Among 10 crystals that contain manganese, a crystal with a formation energy of −2.251 eV/atom, within 0.090 eV/atom, was sought. The formation energy was calculated for one candidate at a time with PBE in VASP. The table below lists the mean nearest-neighbour distance of each candidate as known from earlier calculations.

```
candidate,structure,mean nearest-neighbour distance (Å)
MnFePd5Pt,Pmmm,2.7417
MnGaNiSn,F-43m,2.7652
Mn6InSn,P-6m2,2.5297
MnFePd2,I-4m2,2.6878
MnNi5Pd6,P4/mmm,2.6358
MnFeAs2O6,Cm,1.8608
MnFe2Pt9,P4/mmm,2.7539
TaMnO4,C2/m,1.8940
MnCo3,P2/m,2.4421
MnSnO3,R-3,2.0856
```

Within crystals that contain manganese, earlier results link a larger mean nearest-neighbour distance to a higher formation energy in most cases. The candidates were chosen on this basis. For MnFePd5Pt, the first candidate, the calculated formation energy is −0.194 eV/atom. This is above the target, so a crystal with a smaller mean nearest-neighbour distance was chosen next: TaMnO4, whose mean nearest-neighbour distance is 1.8940 Å. It gives −2.349 eV/atom. To raise the result, a candidate with a larger mean nearest-neighbour distance was selected: MnSnO3, with 2.0856 Å. It gives −1.526 eV/atom. The search was stopped after three runs. According to the results so far and the rule used to select candidates, the sought crystal should have a mean nearest-neighbour distance in the range 1.8940 Å to 2.0856 Å. No untried candidate lies in this range, and the closest value obtained was −2.349 eV/atom, for TaMnO4.